Which of 9 crystals that contain indium has a volume per atom of 18.826 Å³, within 0.400 Å³? We calculate volume per atom for one candidate at a time, at the PET-OMAD-S level with UPET 0.3.1.

Below, the candidates are listed with their known mean atomic mass.

<table>
<tr><th>candidate</th><th>structure</th><th>mean atomic mass (u)</th></tr>
<tr><td>Al2In4SbAs5</td><td>Cm</td><td>84.13</td></tr>
<tr><td>InBi</td><td>Pmmn</td><td>161.90</td></tr>
<tr><td>AlGaIn2As4</td><td>R3m</td><td>78.25</td></tr>
<tr><td>Y3InC</td><td>Pm-3m</td><td>78.71</td></tr>
<tr><td>InH2Cl</td><td>P6/mmm</td><td>38.07</td></tr>
<tr><td>Ga2InBP4</td><td>Pm</td><td>48.62</td></tr>
<tr><td>Li2InSn</td><td>Heusler</td><td>61.85</td></tr>
<tr><td>AlIn</td><td>R-3m</td><td>70.90</td></tr>
<tr><td>La2InSi</td><td>Amm2</td><td>105.18</td></tr>
</table>

The choice of candidates relies on a trend from earlier results for crystals that contain indium: a higher mean atomic mass mostly goes with a larger volume per atom.

The first candidate, InBi, gives a volume per atom of 28.921 Å³. Since the value is too high, Al2In4SbAs5 is tried next, having a lower mean atomic mass of 84.13 u. It yields 27.325 Å³. Next is InH2Cl, whose mean atomic mass of 38.07 u is lower. Its result is 14.895 Å³. Linear estimation from the latest pair suggests a mean atomic mass near 52.64 u, so Ga2InBP4 (48.62 u) is next, yielding 18.900 Å³. This identifies the crystal sought, which concludes the search.